### Identification of a crystal with a given maximum zone-centre phonon frequency without LO shift from among crystals of three elements

Using WC in GPAW 26.7.0, the maximum zone-centre phonon frequency without LO shift is calculated for one candidate after another, in order to find which of 15 crystals of three elements reaches 684.04 cm⁻¹ within 20.00 cm⁻¹.

For each candidate, the mean nearest-neighbour distance has already been calculated. The values are as follows.

| candidate | structure | mean nearest-neighbour distance (Å) |
|---|---|---|
| ZrSiC2 | R3m | 1.9713 |
| KInSe2 | P-4m2 | 2.7394 |
| KCdSb | P4/nmm | 3.1436 |
| SiPb2O4 | I4/mmm | 2.0374 |
| TiSiO4 | F-43m | 1.6608 |
| Ga2AsP | R3m | 2.3972 |
| Al3AsP2 | P3m1 | 2.3830 |
| BaIF | P4/nmm | 2.9691 |
| Al3AsP2 | I-4m2 | 2.3902 |
| ZnBeS2 | P3m1 | 2.1593 |
| TiGeO3 | cubic perovskite | 2.0807 |
| LaAlO3 | cubic perovskite | 2.0472 |
| BaAlGe | P-6m2 | 2.8637 |
| LiAg2Sb | Heusler | 2.8812 |
| ZrCoAs | half-Heusler | 2.5017 |

Among crystals of three elements, the maximum zone-centre phonon frequency without LO shift has in earlier results mostly fallen as the mean nearest-neighbour distance rises, and the search is guided accordingly.

The search begins with ZrCoAs. Its maximum zone-centre phonon frequency without LO shift is calculated to be 257.19 cm⁻¹.

Since the value is too low, a candidate with a smaller mean nearest-neighbour distance is chosen, namely TiSiO4 (1.6608 Å). The calculation gives 1070.44 cm⁻¹.

A straight line through the last two results puts the target at a mean nearest-neighbour distance of about 2.0603 Å. Of the crystals left, LaAlO3 comes nearest, with 2.0472 Å. It gives 679.49 cm⁻¹.

LaAlO3 meets the target with 679.49 cm⁻¹, after three runs in total.